Using HSE06 in the unnamed plane-wave code, candidates among 11 crystals of space group P2/c are calculated one by one until one has a band gap within 0.2 eV of 5.3 eV. Known formation energies of the candidates, from earlier calculations, are listed below.

```
candidate  formation energy (eV/atom)
MnWO4                          -2.161
NbInO4                         -2.329
ScTaO4                         -3.349
TaNb2In                         0.153
TaGaO4                         -2.533
NbBiO4                         -2.119
Ta2Pd5Ir5                      -0.432
NbTlO4                         -1.873
CaCuAuSn2                      -0.410
MgWSe4                         -0.453
NbGaO4                         -2.414
```

Since earlier results for crystals of space group P2/c mostly pair a higher formation energy with a smaller band gap, this trend directs the search. Candidate one, NbTlO4, has a band gap of 3.6 eV. Below the target: a lower formation energy is needed, and TaGaO4, at -2.533 eV/atom, gives 5.2 eV. Match found. The search is complete after two runs.